**Finding the share of N replaced by P at which BN (zinc blende) reaches a wanted density**

Using SevenNet with SevenNet-l3i5, we search for the share of N replaced by P at which the density of BN (zinc blende) equals 3.069 g/cm³, allowing 0.030 g/cm³. Runs can be performed at 0, 25, 75 and 100 %, but not at any intermediate setting.

The first calculation, at 0 %, yields 3.481 g/cm³.
A value that is too high at an end setting leaves only one direction open. Moving that way, we try 75 % next and find 3.063 g/cm³.
This is within the tolerance, so the search ends here after two runs.